The aim here is to find the strain along [001] under uniaxial stress that gives TiAl3 (I4/mmm) a minimum optical phonon frequency of 200.6 cm⁻¹ within 0.7 cm⁻¹. All calculations were done with PET-MAD-S 1.6 in UPET. Only -0.8, 0, +0.8 and +1.6 % can be used as settings.

The first run, at 0 %, gives 205.5 cm⁻¹.

Because the result is too high and a single point gives no direction, the next run was at +0.8 %. It yields 200.9 cm⁻¹. The value is within the tolerance, so the search was complete after two runs.